**Matching a target band gap within a set of crystals that contain boron**

The task is to find, among 10 crystals that contain boron, a crystal with a band gap of 2.4 eV within 0.1 eV. We calculate one candidate after another with PBE+D3, using GPAW. The calculations use crystal structures that we relax beforehand with r2SCAN+D3(BJ).

We already know the mean atomic mass of all candidates, as the following table shows.

| candidate | structure | mean atomic mass (u) |
|---|---|---|
| B3SbN4 | Imm2 | 26.3 |
| B7SbP8 | Pmm2 | 27.8 |
| AlB7P8 | Fmm2 | 21.9 |
| InB7N8 | Cm | 18.9 |
| AlB3N4 | Imm2 | 14.4 |
| AlB7N8 | Fmm2 | 13.4 |
| AlB7As8 | Fmm2 | 43.9 |
| AlB7N8 | Cm | 13.4 |
| B2PN | P-6m2 | 16.7 |
| AlB7P8 | Pmm2 | 21.9 |

Earlier results for crystals that contain boron show that those with a higher mean atomic mass mostly have a smaller band gap. I use this to guide the choice.

We start with B7SbP8, whose band gap comes out at 0.0 eV.

The value falls short of the target. We therefore try AlB7N8 (Fmm2), which has a lower mean atomic mass of 13.4 u, and obtain 3.6 eV.

The last two results suggest, by a straight line, a mean atomic mass of about 18.2 u for the target. Among the candidates left, InB7N8 (18.9 u) is nearest, and its result is 0.0 eV.

Drawing a straight line through the last two points, we find the target at a mean atomic mass of roughly 15.2 u. We choose AlB3N4, whose mean atomic mass of 14.4 u lies closest, and obtain 2.4 eV.

The result falls within the tolerance, so this is the crystal the search is after.